The question is which of 11 single layers has an electron affinity within 0.100 eV of 4.209 eV. Calculations with PBE+D3 in CP2K are made for one candidate after another. Each crystal structure had first been relaxed using PBE+D3(BJ).

The band gap of each candidate is known from earlier calculations. The following table lists these values.

```
candidate     band gap (eV)
SiGe5P6                1.70
ZnCdBr4                3.38
Bi2Sb4Te3Se6           0.79
As2S3                  2.05
PbI2                   2.58
SnS2                   1.55
SnO                    2.99
BiIO                   1.66
GaAgBr4                1.43
SnSe2                  0.75
ZnSn2O3                2.32
```

The choice of candidates rests on earlier results for single layers. In these, the electron affinity is mostly smaller where the band gap is larger. The first candidate, SnS2, gives 5.380 eV. The result is above the target. The next candidate, PbI2, has a larger band gap of 2.58 eV and gives 3.823 eV. A straight line through the last two points indicates a band gap of about 2.32 eV, and ZnSn2O3, whose band gap of 2.32 eV is the nearest among the rest, returns 2.824 eV. Contrary to expectation, ZnSn2O3 lies further from the target. This shows that the band gap alone does not decide the outcome. A result that is too low calls for a smaller band gap. The candidate BiIO has 1.66 eV. It yields 4.610 eV. Line through the last two results: band gap ≈ 1.81 eV. Nearest candidate left is SiGe5P6 at 1.70 eV. It gives 4.202 eV. The result meets the target of 4.209 eV within the tolerance. This crystal is the one sought, and the search ends after five runs.